Let us find the biaxial strain in the (001) plane at which RuO4 (C2/c) reaches an effective electron mass of 2.331 mₑ, to within 0.004 mₑ. We try settings one at a time, calculating each with VASP 6.6.1 at the r2SCAN+D3(BJ) level. The available settings are limited to -1, 0, +1 and +2 %.

Run one is at 0 % and yields 2.365 mₑ. Since the result is too high and one point says nothing about the trend, we also try +2 %. This gives 2.324 mₑ.

The results at 0 % and +2 % lie on either side of the target. A run at +1 %, between them, gives 2.333 mₑ. This meets the target of 2.331 mₑ within the tolerance, which took three runs in all. An interpolation between the runs shows that exactly 2.331 mₑ would come at about +1.22 %.

To keep track of the steps, the following table gives each run in turn, starting with the first.

```
strain (%)	electron mass (mₑ)
0	2.365
2	2.324
1	2.333
```